Ga4SbAs2P (Pm): the share of Ga replaced by In that gives a chosen mean nearest-neighbour distance

The mean nearest-neighbour distance of Ga4SbAs2P (Pm) should reach 2.54 Å within 0.01 Å. The share of Ga replaced by In is varied to find the point. Method: MACE-MPA-0, program: MACE. The available settings are 0, 25, 50, 75 and 100 %. No others can be run.

The search starts at 100 %, which gives 2.66 Å. Run one was at an extreme setting. The value was above the target. Only one direction is left to search. 75 % was tried next. Result: 2.57 Å. The last step went the right way but not far enough. The next run is at 50 %. It gives 2.54 Å. This is close enough. The search is complete after three runs.